The question is at which biaxial strain in the (001) plane the density of Ti2N (I4_1/amd) reaches 4.935 g/cm³, within 0.005 g/cm³. We answer it with GFN1-xTB calculations in tblite. Runs exist for -1.6, -0.8, 0, +0.8 and +1.6 %. Those are the only settings we can pick from.

We start at 0 % and get 4.958 g/cm³. The current value is too high. It is known that stretching a crystal usually lowers its density. Following that, the next setting is +1.6 %, with a result of 4.912 g/cm³. Using a straight line through the two latest runs, we'd expect the target at about +0.80 %. We run the nearest setting, +0.8 %, and get 4.934 g/cm³. So the result falls within the tolerance, and the search is finished after three runs.